There are 12 crystals that contain iridium to choose from, and the aim is a maximum zone-centre phonon frequency without LO shift of 235 cm⁻¹, within 8 cm⁻¹. Each candidate's maximum zone-centre phonon frequency without LO shift is computed separately at the PET-OMat-S level in UPET.

From earlier work, the mean nearest-neighbour distance is available for each of the candidates, and is collected in the following table.

```
candidate,structure,mean nearest-neighbour distance (Å)
MgIr2Ge,Heusler,2.6613
NiIrW2,Pmmm,2.6623
PtIrSi2,Pmn2_1,2.4198
NiPd2IrGe2,P-6m2,2.5198
NiIr3,P4/mmm,2.6368
Ta3AlCo6Ir2,Cm,2.4390
NiPd2IrSi4,Pm,2.3861
Ir3RuSi8,Cmmm,2.4636
TiIr2WO8,Immm,1.9937
CoIrSi4,P4/mmm,2.3548
TiNi2IrSi8,Cmmm,2.3823
NiIr2Si6,P-3m1,2.4136
```

Among crystals that contain iridium, a larger mean nearest-neighbour distance has generally gone together with a lower maximum zone-centre phonon frequency without LO shift in earlier results. The search makes use of this.

Starting with TiNi2IrSi8, one obtains a maximum zone-centre phonon frequency without LO shift of 378 cm⁻¹. Being too high, the result points towards a larger mean nearest-neighbour distance. The choice falls on NiIr3 (2.6368 Å), which gives 243 cm⁻¹. The result agrees with the target of 235 cm⁻¹ to within the tolerance, so this crystal is the one required.